You wanted to know at which biaxial strain in the (001) plane PdPb2 (I4/mcm) has a volume per atom of 23.336 Å³, to within 0.020 Å³. I ran optB86b-vdW in VASP 6.6.1 at several settings to find out. Keep in mind that the calculations can only be done at -1, -0.5, 0, +0.5 and +1 %.

First I tried +0.5 % and got 23.590 Å³.

With the current value too high, and given that stretching a crystal usually gives it more volume, the sensible next step was −0.5 %. It produced 23.339 Å³.

Since that falls inside the tolerance, no further runs were needed. In total it took two runs.